For BaSrHfTiO6 (Pmm2), the biaxial strain in the (001) plane is varied until the band gap reaches 5.268 eV, within 0.020 eV. Each value comes from GLLB-SC in GPAW. The crystal structures were relaxed beforehand with LDA. The calculations can be run at -4.5, -3, -1.5 and 0 % and at no other settings.

At −1.5 %, the calculation gives 5.064 eV. The result lies below the target. To find the direction, a second run at −4.5 % follows, giving 5.274 eV. That is close enough to the target of 5.268 eV, and no further runs are needed. By interpolation, the setting for exactly 5.268 eV is about −4.41 %.